Goal: the pressure at which HfTiPb2O6 (P4/mmm) has a density of 9.391 g/cm³, within 0.020 g/cm³. Calculations with PET-MAD-S 1.6 in UPET 0.3.1. Choice of setting is restricted to 0, 2, 4 and 8 GPa.

The first setting, 0 GPa, gives 9.281 g/cm³. Pressure raises the density. With the value too low, this points to 2 GPa, which gives 9.383 g/cm³. This is within tolerance, and the search ends after two runs.